Finding the biaxial strain in the (010) plane that gives Si2GeSn3N8 (Pm) the wanted band gap

Using PBE+D3(BJ) in SIESTA, I searched for the biaxial strain in the (010) plane at which the band gap of Si2GeSn3N8 (Pm) equals 0.89 eV, within a tolerance of 0.03 eV. As it stands, we can compute results at -1.6, -0.8, 0, +0.8 and +1.6 % and at no other settings.

A first run at +0.8 % gave a value of 0.97 eV. The result is too high, but a single run cannot indicate the direction. A second run at 0 % gave 1.08 eV. On a straight line through the two latest runs, the target falls at about +1.38 %. The run at +1.6 %, the closest available, gave 0.84 eV. The target of 0.89 eV falls between the results for the neighbouring settings +0.8 % and +1.6 %. Since neither result is within the tolerance, no setting qualifies. The best available is +1.6 %, with 0.84 eV, and a linear estimate between the two results gives about +1.29 %.